At which share of Sc replaced by Al does the band gap of Sc3InN4 (C2/m) reach 1.36 eV, within 0.10 eV? This is determined here through PW91 calculations in FLEUR. The structures used here are those obtained from an earlier relaxation with PBE. Results can be obtained at 0, 33.3, 66.7 and 100 %. Intermediate or additional settings are not available.

Starting at 0 %, the value obtained is 1.00 eV.
An extreme setting was used for the first run, and the resulting value fell short of the target. The remaining settings all lie on one side of it. Of these, 33.3 % came next and gave 1.32 eV.
The target is thereby reached within the tolerance, which ends the search after a total of two runs.